PBEsol calculations in GPAW are used to find at which biaxial strain in the (001) plane the Fermi velocity of TiFe2Sn (Heusler) equals 1.557 ×10⁵ m/s, within 0.005 ×10⁵ m/s. Calculations can be carried out only at the following settings: -2.4, -1.6, -0.8 and 0 %.

At -2.4 %, the first run gives 1.680 ×10⁵ m/s.

With the first run at the end of the available range and its result too high, all remaining candidates lie on one side. -0.8 % is tried next and gives 1.558 ×10⁵ m/s.

Here the result falls within the tolerance, which concludes the search.